Search over pressure for a target minimum direct gap of Rb2Te (P6_3/mmc)

Runs with HSE06 in VASP were carried out on Rb2Te (P6_3/mmc) to find the pressure that gives a minimum direct gap of 2.765 eV, within 0.030 eV. The structures used here had been relaxed beforehand with LDA. The choice of setting is confined to 0, 1.5, 3, 4.5 and 6 GPa, as runs cannot be performed anywhere else.

A first run was made at 6 GPa, giving 3.134 eV. Since the first run, at an extreme setting, gave a value that was too high, the settings on one side only are left. The next run is made with 4.5 GPa, giving 3.036 eV.

A straight line through the last two runs reaches the target at about 0.4 GPa. The nearest available setting, 0 GPa, was run next and gave 2.542 eV. A linear estimate from the last two runs places the target near 2.0 GPa. The closest available setting is 1.5 GPa, where 2.750 eV was obtained. The tolerance is met, so the search is ended here.

All completed runs are given in the following table, listed in the order in which they were made.

```
pressure (GPa)	minimum direct gap (eV)
6	3.134
4.5	3.036
0	2.542
1.5	2.750
```